The question for Cs2SiF6 (Fm-3m) is which share of F replaced by Cl puts its mean nearest-neighbour distance at 2.32 Å, allowing 0.03 Å either way. We find out with PBEsol calculations in GPAW 26.7.0. The settings available for the runs were 0, 33.3, 50, 83.3 and 100 %, and no others.

Our first run is at 33.3 %, and it comes out at 2.19 Å. Since the value is too low and one run leaves the direction open, we add a run at 83.3 %, giving 2.40 Å. From the last two runs, a linear estimate gives about 64 %. We take the nearest available setting, 50 %, and obtain 2.27 Å. Between the neighbouring settings 50 % and 83.3 %, the result passes from one side of 2.32 Å to the other, yet neither value is within the tolerance. We therefore keep 50 %, which gives 2.27 Å. A straight line through the two results suggests that the target would be met at about 63 %.